What biaxial strain in the (0001) plane brings the mean nearest-neighbour distance of K2BrCl (R-3m) to 3.2339 Å? We accept anything within 0.0009 Å and find it with AM05 calculations in SIESTA. The list of possible settings is short: -0.5, 0, +0.5 and +1 %. Nothing outside that list can be run.

Starting at 0 %, we get 3.2274 Å.

Here the physics tells us where to go: stretching a crystal usually moves its atoms apart. Our value is too low, so we step to +0.5 % and get 3.2334 Å. That is within the tolerance of the target, so the search ends here.